For TaCu3S4 (P-43m), we look for the share of S replaced by Se at which the volume per atom equals 22.3 Å³ to within 0.1 Å³. Each run uses r2SCAN in VASP. We can run the calculation at 0, 25, 50, 75 and 100 %, but not at any other setting.

A first run at 100 % yields 22.8 Å³. Run one was made at the edge of the available settings. Its value was too high, which leaves settings on one side only. Setting 50 % comes next and gives 21.7 Å³. A linear estimate from the last two runs puts the target near 77 %. We run at 75 %, the closest available setting, and obtain 22.3 Å³. Three runs were needed. The final run at 75 % gives 22.3 Å³, which meets the target.